# Which of the crystals that contain molybdenum meets a target mean nearest-neighbour distance?

Among 14 crystals that contain molybdenum, we seek one with a mean nearest-neighbour distance of 1.97 Å to within 0.03 Å, calculating the mean nearest-neighbour distance with PBEsol in VASP for one candidate at a time.

Known values of the mean atomic mass for all candidates are summarised as follows.

| candidate | mean atomic mass (u) |
|---|---|
| HfVMoC2 (R3m) | 69.88 |
| NbMoBr2N2 (P-6m2) | 62.78 |
| CoNiMoSi3 (R3m) | 49.64 |
| Li2MoGeS6 (R3) | 37.48 |
| ZrMoO6 (Pmm2) | 35.40 |
| NdMo6Se8 (R-3) | 90.11 |
| MoO2 (rutile) | 42.65 |
| ZrCrMo2 (P2/m) | 83.78 |
| WMoSi (R3m) | 102.62 |
| TaNbMoSi6 (P2) | 59.81 |
| WMoP2O10 (P4mm) | 35.84 |
| Ti2Mo2C3 (R3m) | 46.24 |
| Ti2MoSnO8 (Immm) | 36.53 |
| Co3Ru2Mo (P3m1) | 79.15 |

In the case of crystals that contain molybdenum, earlier work shows that a higher mean atomic mass is largely associated with a larger mean nearest-neighbour distance, and the search is steered accordingly.

1. The first candidate, WMoSi, gives a mean nearest-neighbour distance of 2.66 Å.
2. The result is above the target, so CoNiMoSi3, with a lower mean atomic mass of 49.64 u, is calculated next and gives 2.33 Å.
3. With the value too high, a lower mean atomic mass is sought, and WMoP2O10 (35.84 u) is selected. It returns 1.64 Å.
4. The last two results, joined by a straight line, point to a mean atomic mass of about 42.44 u. Among the candidates left, MoO2 is nearest, with 42.65 u, and gives 1.99 Å.

This crystal therefore meets the criterion of 1.97 Å, and the search concludes after four runs.